The task is to pick from 10 films with (100) faces that contain oxygen one whose electron affinity is 4.7 eV, to within 0.2 eV. I run PBE calculations in SIESTA 5.4.2 for one candidate after another. I did not relax the structures again, as this had been done beforehand with PBEsol. Here is the band gap of each candidate as known from earlier calculations.

```json
[
  {"candidate": "MgCuO2(100)", "crystal structure": "Pmn2_1", "film": "6.6 Å", "band gap (eV)": 0.4},
  {"candidate": "SrHfO3(100)", "crystal structure": "I4/mcm", "film": "5.7 Å", "band gap (eV)": 4.0},
  {"candidate": "SrCaTi2O6(100)", "crystal structure": "I-42m", "film": "8.1 Å", "band gap (eV)": 2.5},
  {"candidate": "SrLaGaO4(100)", "crystal structure": "I4mm", "film": "3.8 Å", "band gap (eV)": 3.0},
  {"candidate": "MgGeO3(100)", "crystal structure": "–", "film": "11 Å, O at the surface", "band gap (eV)": 1.9},
  {"candidate": "Sr2ZrTiO6(100)", "crystal structure": "I4/m", "film": "8.4 Å", "band gap (eV)": 3.0},
  {"candidate": "Si5S2O8(100)", "crystal structure": "–", "film": "10 Å, S at the surface", "band gap (eV)": 0.7},
  {"candidate": "WO3(100)", "crystal structure": "P4/ncc", "film": "7.9 Å", "band gap (eV)": 1.6},
  {"candidate": "GeSnO4(100)", "crystal structure": "Pmn2_1", "film": "9.2 Å", "band gap (eV)": 0.4},
  {"candidate": "Sr2LiReO6(100)", "crystal structure": "I4/m", "film": "11.0 Å", "band gap (eV)": 0.7}
]
```

Among films with (100) faces that contain oxygen, a larger band gap has mostly gone with a smaller electron affinity in earlier results, and this guides my choice.

I start with Sr2ZrTiO6(100), whose electron affinity comes out as 2.7 eV. The result is below the target. Next I try WO3(100), whose band gap is smaller (1.6 eV), and obtain 6.7 eV. I draw a straight line through the last two results. It meets the target at a band gap near 2.3 eV, so I take SrCaTi2O6(100), with 2.5 eV, and get 3.5 eV. Linear estimate: a band gap of about 2.2 eV. Among the remaining crystals MgGeO3(100) is closest, with 1.9 eV, and I find 4.6 eV. The result is within the tolerance, so this is the crystal I wanted.